### Finding a crystal with the right estimated Vickers hardness among crystals that contain gallium

Which of these 14 crystals that contain gallium has an estimated Vickers hardness of 4.4 GPa? We accept anything within 0.1 GPa and check candidates one by one with MACE-MPA-0 calculations in MACE. Each candidate's mean nearest-neighbour distance is already known from earlier calculations, and the table collects them:

| candidate | structure | mean nearest-neighbour distance (Å) |
|---|---|---|
| Al2Ga2SbP3 | Pm | 2.417 |
| Ga3As2P | Imm2 | 2.415 |
| Al2Ga4P3N3 | Cm | 2.079 |
| Ga8Sb3As3P2 | P3m1 | 2.496 |
| Ga4InSb4P | I-4 | 2.562 |
| Ga2B3P5 | Imm2 | 2.064 |
| AlGaIn2Sb4 | P-42m | 2.736 |
| Ga3InAsN3 | Amm2 | 2.045 |
| GaIn3As3P | Amm2 | 2.542 |
| Ga3In2As5 | Imm2 | 2.532 |
| GaB3Sb4 | P-43m | 2.359 |
| Al3GaIn4P8 | P3m1 | 2.442 |
| AlGa2InSb3P | Pm | 2.556 |
| Ga2In2SbAs2P | Pmm2 | 2.534 |

We can use a trend from earlier results: among crystals that contain gallium, when the mean nearest-neighbour distance goes up, the estimated Vickers hardness mostly goes down. So when the estimated Vickers hardness should be lower, we pick a candidate whose mean nearest-neighbour distance is larger.

We start with AlGa2InSb3P, and its estimated Vickers hardness comes out as 3.6 GPa. This is below the target. The next crystal is Al3GaIn4P8, whose mean nearest-neighbour distance of 2.442 Å is smaller. It gives 5.5 GPa. From the last two results, a straight line says we need a mean nearest-neighbour distance of roughly 2.508 Å. Among the remaining crystals, Ga8Sb3As3P2 is nearest with 2.496 Å. Its result is 4.4 GPa. This is the crystal we were looking for, so the search ends here.